## Reaching a target minimum direct gap in Ge3SnSe4 (Pm) by adjusting the strain along [010] under uniaxial stress

This section asks what strain along [010] under uniaxial stress brings the minimum direct gap of Ge3SnSe4 (Pm) to 1.27 eV. A tolerance of 0.01 eV applies, and the calculations use HSE06@PBE in GPAW. The crystal structures were relaxed beforehand with rev-vdW-DF2. No settings other than -1.5, -0.75, 0, +0.75 and +1.5 % can be run.

Starting at 0 %, the calculation returns 1.31 eV. The target lies below this value. A second run at −0.75 % is needed to see which way the value moves. It returns 1.35 eV. A linear estimate based on the two most recent runs gives about +0.75 %. The nearest setting available is +0.75 %, and the result there is 1.27 eV. With this value the target is reached within the tolerance. The search is complete.